## Finding the biaxial strain in the (100) plane that gives CO2 (Pnma) a target volume per atom

The task is to find the biaxial strain in the (100) plane at which CO2 (Pnma) has a volume per atom of 16.01 Å³, within 0.01 Å³. Calculations with BEEF-vdW in VASP 6.6.1 provide the answer. You can run the calculation only at -2.25, -1.5, -0.75 and 0 %.

The first run, at 0 %, gives 16.09 Å³. So far the result is too high. We know that stretching a crystal usually gives it more volume. This tells us which side to search, and the next run uses -0.75 %, which gives 16.01 Å³. With this result the search is complete.